Our goal is a crystal with a minimum direct gap of 11.8 eV, allowing 0.2 eV either way. There are 12 crystals of space group Immm to choose from, and each calculation, done with G0W0@PBE in VASP 6.6.1, covers one of them. The atomic positions and cell shapes were taken from a relaxation with PBEsol.

The candidates and their known mean atomic mass are as follows.

```
candidate  mean atomic mass (u)
KNa2Cl3                   31.90
HfGe3O8                   43.70
Sc2AlN3                   26.49
NaLi2F3                   15.64
SiGe3O8                   31.16
Si2GeSnO8                 31.29
Al2GaN3                   27.62
Mg2ZnO3                   27.00
Sc2GaN3                   33.61
K2PdSe2                   68.51
K2PdS2                    49.75
AlGa2N3                   34.74
```

For crystals of space group Immm, earlier results show the mean atomic mass and the minimum direct gap mostly moving in opposite directions, so a higher mean atomic mass suggests a smaller minimum direct gap. That guides our choice. Our first calculation is for HfGe3O8, and it gives a minimum direct gap of 3.5 eV. This is too low, so a crystal with a lower mean atomic mass is chosen next: Sc2AlN3, with a mean atomic mass of 26.49 u. It gives 2.8 eV. So Sc2AlN3 did not behave as the rule of thumb predicts. The mean atomic mass does not tell the whole story, but we continue the search. Being below the target, the result points to a lower mean atomic mass. For NaLi2F3 (mean atomic mass 15.64 u), the calculation gave 11.8 eV. That matches the target of 11.8 eV, so the search ends with this crystal.